The target is an electronic permittivity of 7.907 for TiO2 (P4_2/mnm), within 0.005. The setting to vary is the biaxial strain in the (001) plane. Each run uses PBEsol in the unnamed plane-wave code. We can run the calculation at -1, -0.5, 0, +0.5 and +1 % only.

Start at 0 %. The result is 7.882. This is below the target. With only one run, the direction is unclear. So we also run at −1 %. The result is 7.932. A straight line through the last two runs reaches the target at about −0.50 %. The nearest available setting is −0.5 %. It gives 7.908. This meets the target 7.907. No further runs are needed.